The aim is to find the biaxial strain in the (0001) plane at which the minimum direct gap of WMoS4 (R3m) reaches 1.507 eV, to within 0.010 eV. This is answered with r2SCAN calculations in VASP. The geometries used here are not relaxed with the same method as the properties. They come from an earlier relaxation with PBE+D3(BJ). Runs may be carried out at 0, +0.75, +1.5 and +2.25 %, and at no other settings.

Run one is made at +2.25 % and gives 1.419 eV. The first run was made at one end of the range of settings, and its value came out too low. Only settings on one side of it therefore remain, so +0.75 % was run next, giving 1.587 eV. Fitting a straight line to the last two results puts the target at roughly +1.46 %. The closest setting that can be used is +1.5 %, and it gives 1.501 eV. The result is within tolerance, which concludes the search.